Among 10 crystals of space group R-3, one with a minimum direct gap of 4.92 eV is sought. The tolerance is 0.10 eV. Candidates are calculated one after another with r2SCAN in GPAW.

The candidates and their known mean atomic mass are listed below.

```
candidate  mean atomic mass (u)
TaSn2BiO6                  72.3
ZnCdC2O6                   29.8
Mg6TeSO12                  24.9
LuSbO3                     68.9
MgCdC2S6                   35.3
LaSn2BiO6                  68.1
KAuC2N2                    48.0
MgSnB2O6                   26.1
ZnSnO3                     46.4
C                          12.0
```

For crystals of space group R-3, earlier results link mean atomic mass and minimum direct gap. A higher value of one mostly comes with a lower value of the other. The choice of candidates follows this.

TaSn2BiO6 is calculated first. It gives 2.51 eV.

The result is too low. So the search turns to a lower mean atomic mass. The choice is MgCdC2S6, at 35.3 u. Its result is 1.61 eV.

For MgCdC2S6, the value went the wrong way. The mean atomic mass alone does not decide the outcome. The search continues. Since the result is too low, C is chosen next for its lower mean atomic mass (12.0 u). Its calculation yields 5.00 eV.

The result matches the target of 4.92 eV within the tolerance. The search ends with this crystal.